Finding the biaxial strain in the (11-20) plane that gives AlGaInN3 (P3m1) the wanted mean nearest-neighbour distance

The aim here is to find the biaxial strain in the (11-20) plane at which the mean nearest-neighbour distance of AlGaInN3 (P3m1) reaches 2.105 Å, within 0.002 Å. The calculations use PET-OMat-S in UPET. Only the settings -1.5, -0.75, 0, +0.75 and +1.5 % were available for the calculations.

Our first run is at +1.5 %, and it comes out at 2.145 Å.
The value so far is too high. Since stretching a crystal usually moves its atoms apart, the next setting should lie on the side that corrects this, so we try +0.75 %, which gives 2.144 Å.
The step helped but fell short, so we push on to 0 %. The result is 2.143 Å.
That moved in the right direction, though not far enough. The next run is further on, at -0.75 %, with 2.125 Å.
A linear estimate from the last two runs puts the target near -1.58 %, so we run at -1.5 %, the closest setting available, and get 2.106 Å.
The result is within the tolerance, so the search is complete after five runs in total.